The minimum optical phonon frequency of 13 crystals of space group Pmn2_1 is calculated one candidate at a time, with PBEsol in VASP, until one comes within 5.00 cm⁻¹ of 35.20 cm⁻¹.

The candidates and their mean nearest-neighbour distances, taken from earlier calculations, are as follows.

```
candidate  mean nearest-neighbour distance (Å)
Cd2TeSe                                 2.6782
Pb2SeS                                  2.9529
HfTiN                                   2.1225
Zn2SeS                                  2.3490
FeNiSi2                                 2.2627
NiPdSi2                                 2.3339
TiWO4                                   1.9410
ScVAlAs                                 2.5628
Mg2SeS                                  2.4764
Ni2SiGe                                 2.2949
MgZnTe2                                 2.6700
GaInS2                                  2.3820
ScNbSi2                                 2.5200
```

In selecting candidates, use was made of the observation that crystals of space group Pmn2_1 with a larger mean nearest-neighbour distance mostly have a lower minimum optical phonon frequency, according to earlier results. The first candidate is HfTiN, with a calculated minimum optical phonon frequency of 55.77 cm⁻¹. To lower the result, a candidate with a larger mean nearest-neighbour distance is selected: FeNiSi2 (2.2627 Å), giving 141.81 cm⁻¹. FeNiSi2 does not follow the rule of thumb, as its result lies further from the target. Factors other than the mean nearest-neighbour distance thus contribute. The search proceeds. Since the result is too high, Pb2SeS is chosen next for its larger mean nearest-neighbour distance of 2.9529 Å. Its calculated value is 26.61 cm⁻¹. To raise the result, a candidate with a smaller mean nearest-neighbour distance is selected: Cd2TeSe (2.6782 Å), giving 26.12 cm⁻¹. The calculation for Cd2TeSe moved the result away from the target, in contradiction to the rule of thumb. The mean nearest-neighbour distance alone does not decide the outcome, and further candidates are calculated. Since the result is too low, MgZnTe2 is chosen next for its smaller mean nearest-neighbour distance of 2.6700 Å. Its calculated value is 36.09 cm⁻¹. This crystal is therefore the one sought.